Goal: among 10 crystals of space group C222, a crystal with a lattice parameter a of 6.369 Å (within 0.050 Å). Each candidate was run singly with SevenNet-l3i5+D3(BJ) in SevenNet.

Known beforehand, the mean atomic mass of each candidate is listed below.

```json
[
  {"candidate": "ZrGe3O8", "mean atomic mass (u)": 36.4},
  {"candidate": "ZrHfSn2O8", "mean atomic mass (u)": 52.9},
  {"candidate": "Si2SnO6", "mean atomic mass (u)": 30.1},
  {"candidate": "ZnBe2F6", "mean atomic mass (u)": 21.9},
  {"candidate": "Y3AlGa4N8", "mean atomic mass (u)": 42.8},
  {"candidate": "Y3AlGa2In2N8", "mean atomic mass (u)": 48.4},
  {"candidate": "Ti2GeO6", "mean atomic mass (u)": 29.4},
  {"candidate": "TiSi2O6", "mean atomic mass (u)": 22.2},
  {"candidate": "ZrTi3O8", "mean atomic mass (u)": 30.2},
  {"candidate": "MgZnHgTe3", "mean atomic mass (u)": 112.2}
]
```

Earlier results for crystals of space group C222 showed that those with a higher mean atomic mass mostly had a larger lattice parameter a. This guided the choice of candidates.

The first crystal calculated was TiSi2O6, with a result of 5.150 Å. Result too low. Moved to a higher mean atomic mass with ZrHfSn2O8 (52.9 u): 5.656 Å. To bring the value up toward the target, a higher mean atomic mass was tried: MgZnHgTe3, at 112.2 u, which gave 6.341 Å. Its result lay within the tolerance, so this was the crystal looked for. The search ended after three runs.